At which share of Nb replaced by Ta does NbBi (I4_1md) attain a density of 13.6 g/cm³ within 0.2 g/cm³? I address this question with PBEsol in SIESTA. Calculations were feasible at 0, 25, 50, 75 and 100 % and at no other setting.

I start at 0 % and obtain 11.0 g/cm³. My first result, obtained at one limit of the settings, was below the target. With only one direction left to explore, I ran 50 % next and obtained 12.6 g/cm³.

The last two runs, joined by a straight line, put the target at roughly 81 %. At 75 %, the nearest available setting, I find 13.5 g/cm³. This matches the target of 13.6 g/cm³ within the tolerance, so I stopped the search after three runs.